### Tuning the density of MnB2 (P6/mmm) by strain along [0001] under uniaxial stress

This search looks for the strain along [0001] under uniaxial stress giving MnB2 (P6/mmm) a density of 5.867 g/cm³, with a tolerance of 0.009 g/cm³. Each run is a MACE-MPA-0 calculation in MACE 0.3.16. The set-up allows -1.2, 0, +1.2 and +2.4 % only, so any answer has to come from one of these.

Starting at 0 %, the result is 5.931 g/cm³. +1.2 % was chosen next because stretching a crystal usually lowers its density and the last value was too high. It comes out at 5.887 g/cm³. The last step went the right way but not far enough, so the next run is at +2.4 %, further on. It gives 5.840 g/cm³. No setting hits the target. +1.2 % and +2.4 % are neighbours and 5.867 g/cm³ lies between their results, but neither is within the tolerance. Closest is +1.2 % at 5.887 g/cm³. A straight line between the two reaches 5.867 g/cm³ at about +1.7 %.